Reaching a target minimum direct gap in InB5N6 (P-62m) by adjusting the pressure

At what pressure does the minimum direct gap of InB5N6 (P-62m) come to 2.322 eV, within 0.030 eV? Calculations with SCAN in GPAW answer this. Before these calculations, all structures were relaxed with r2SCAN+D3(BJ). The available settings are limited to 0, 2, 4 and 6 GPa.

We start at 0 GPa and get 2.778 eV.

The first run already used a setting at one end of the range, and its result came out too high. That leaves only the settings on one side, so the next run uses 2 GPa, which gives 2.551 eV.

A linear estimate from the last two runs points to about 4.0 GPa. The nearest setting we can use is 4 GPa, and it gives 2.373 eV.

We are heading in the right direction, just not far enough yet. At 6 GPa the result is 2.229 eV.

Neither 4 GPa nor 6 GPa, which are neighbours among the settings, gives a result within the tolerance, although the target of 2.322 eV lies between their results. The closest is 4 GPa, with 2.373 eV. A straight line between the two points reaches the target at about 4.7 GPa.